### A survey of point defects in crystals that contain oxygen for a target defect formation energy

Among 11 point defects in crystals that contain oxygen, we seek one whose defect formation energy is -3.03 eV within 0.50 eV, calculating candidates one by one with r2SCAN in the unnamed plane-wave code.

Earlier calculations give the outward shift of the neighbours of each candidate, as listed in the table below.

| candidate | crystal structure | defect | mean outward shift of neighbours (Å) |
|---|---|---|---|
| Sc2AlInO6 | R3 | Al vacancy, cell of 39 atoms | 0.3 |
| PbTiO3 | P2_1/m | Pb vacancy, cell of 29 atoms | 0.2 |
| SiGe3O8 | P2/m | Si-on-Ge antisite (site 2 of 2), cell of 48 atoms | -0.1 |
| Cu6SnO8 | Fm-3m | Sn-on-Cu antisite, cell of 30 atoms | 0.0 |
| Ca3GeO | Imma | Ca vacancy (11-fold site), cell of 29 atoms | 0.1 |
| Ba2ZrTiO6 | Fm-3m | Zr vacancy, cell of 39 atoms | 0.1 |
| Zr4O | R-3 | O vacancy (site 1 of 2), cell of 29 atoms | 0.0 |
| Ba2ZrHfO6 | P4/mmm | O vacancy (next to 2 Hf), cell of 29 atoms | 0.0 |
| Zr3GeO8 | I-42m | O vacancy (3-fold site), cell of 47 atoms | 0.0 |
| Sc3GaO6 | R-3 | O vacancy, cell of 39 atoms | -0.1 |
| HfSn3O8 | C222 | Sn vacancy (site 1 of 2), cell of 35 atoms | 0.2 |

Among point defects in crystals that contain oxygen, a larger outward shift of the neighbours has generally gone together with a higher defect formation energy in earlier results. The search makes use of this.

The calculation for the O vacancy in Zr4O, the first candidate, yields -0.12 eV. To lower the result, a candidate with a smaller outward shift of the neighbours is needed, and the Si-on-Ge antisite in SiGe3O8 (-0.1 Å) is calculated next, giving -3.05 eV. This crystal therefore meets the requirement, and the search is complete.